Among 16 crystals that contain zirconium, one is sought whose bulk modulus equals 260.3 GPa to within 6.0 GPa. Candidates are calculated in turn with PET-OMAD-S, using UPET.

The table below gives, for each candidate, the formation energy obtained in earlier calculations.

| candidate | structure | formation energy (eV/atom) |
|---|---|---|
| ZrTi2VSi4 | Pmmm | -0.5228 |
| ZrRh3 | Cu3Au type | -0.7076 |
| ZrHf2In3C6 | P2/m | 0.3657 |
| ZrNb2 | Fmmm | 0.0622 |
| ZrSi3C4 | Amm2 | -0.0118 |
| ZrSi3Ge3C | P3m1 | 0.0001 |
| ZrNbSiGe | Pmm2 | -0.5046 |
| Zr3SnC4 | P-43m | 0.0950 |
| ZrTi2WN2 | Amm2 | -1.1835 |
| ZrHf4N5 | R-3m | -1.9486 |
| ZrSn5N8 | F-43m | -0.2062 |
| Zr2V2ReW | C2/m | -0.2054 |
| ZrAu2 | I4/mmm | -0.6417 |
| Zr2HfIn3C6 | Pm | 0.3778 |
| Zr5CN4 | C2/m | -1.7980 |
| ZrHf5N6 | C2/m | -1.9478 |

The selection is guided by a trend found earlier for crystals that contain zirconium: those with a higher formation energy tend to have a lower bulk modulus.

1. For ZrSi3Ge3C, the first candidate, the calculation yields 92.9 GPa.
2. This is too low, so a crystal with a lower formation energy is taken next: ZrHf4N5, whose formation energy is -1.9486 eV/atom. It gives 258.9 GPa.

This crystal is the one sought, and the search concludes after two runs.